The target is a minimum direct gap of 2.275 eV for AlPN2 (single layer), with a tolerance of 0.020 eV. The setting varied is the biaxial strain in its plane. Each run uses r2SCAN in VASP. The atomic positions and cell shapes were taken from a prior PBE relaxation. Runs were possible only at the settings -0.8, 0, +0.8 and +1.6 %.

We begin at 0 %. The result is 2.580 eV. The value exceeds the target. A second run at +0.8 % is needed to find the direction. It yields 2.417 eV. Fitting a straight line to the last two runs points to about +1.50 %. We take +1.6 % as the nearest option. The result is 2.264 eV. The result is within the tolerance. No further runs are needed.